The task is to find the biaxial strain in the (10-10) plane at which AlIn2Cu3O6 (P-3m1) has a minimum direct gap of 0.954 eV. A result within 0.009 eV counts. We use PBEsol in VASP. The answer must come from the settings we can actually run. Those are -1, -0.5, 0, +0.5 and +1 %, and only those.

Our starting point is 0 %. There the value is 0.972 eV. The value is above the target. With a single point we cannot yet see the direction. We try -1 %. The result is 1.044 eV. The last step went the wrong way. So we go to the other side, to +1 %. It gives 0.881 eV. The runs at 0 % and +1 % sit on either side of the target. A setting between them is next: +0.5 %. It gives 0.926 eV. The search ends without a match. Settings 0 % and +0.5 % are neighbours, and the target of 0.954 eV falls between their results. Neither result is close enough. The nearer one is 0 %, at 0.972 eV. Drawing a straight line between them, we would expect the target at about +0.20 %.

All runs are collected in the following table. They appear in the order in which they were done.

```
strain (%)  minimum direct gap (eV)
0                             0.972
-1                            1.044
1                             0.881
0.5                           0.926
```